# Search for a target ionisation energy among films with (001) faces

The ionisation energy of 11 films with (001) faces is calculated one candidate after another with PBE in SIESTA, until one is within 0.10 eV of 5.65 eV. The calculations used crystal structures relaxed with PBEsol. From earlier calculations, the band gap of each candidate is known. The values are given in the following table.

<table>
<tr><th>candidate</th><th>crystal structure</th><th>film</th><th>band gap (eV)</th></tr>
<tr><td>Al2O3(001)</td><td>C2/m</td><td>10.9 Å</td><td>2.829</td></tr>
<tr><td>ZrS2(001)</td><td>P2_1/c</td><td>6.2 Å</td><td>1.230</td></tr>
<tr><td>Al2Ga2GeO8(001)</td><td>C2/m</td><td>15.2 Å</td><td>1.425</td></tr>
<tr><td>SnF2(001)</td><td>P2_12_12_1</td><td>8.2 Å</td><td>3.763</td></tr>
<tr><td>TiGeO4(001)</td><td>P-42_1m</td><td>17.6 Å</td><td>1.434</td></tr>
<tr><td>MgGeO3(001)</td><td>C2/c</td><td>5.1 Å</td><td>2.824</td></tr>
<tr><td>YNbO4(001)</td><td>P2/c</td><td>5.3 Å</td><td>4.086</td></tr>
<tr><td>NaSi2(001)</td><td>P4_132</td><td>6.4 Å</td><td>0.223</td></tr>
<tr><td>Na4SnS4(001)</td><td>P-42_1c</td><td>6.9 Å</td><td>2.220</td></tr>
<tr><td>Ca3AsN(001)</td><td>Pnma</td><td>6.7 Å</td><td>0.963</td></tr>
<tr><td>Li3Cu2Br5(001)</td><td>–</td><td>14 Å, Cu at the surface</td><td>1.199</td></tr>
</table>

For films with (001) faces, earlier results indicate that the ionisation energy is mostly higher when the band gap is larger. This rule guided the next choice.

Starting with Li3Cu2Br5(001), the calculated ionisation energy is 4.79 eV. Too low a value calls for a larger band gap. The next candidate, Na4SnS4(001) with 2.220 eV, gives 5.65 eV. With this result the search is complete: this crystal is the one required.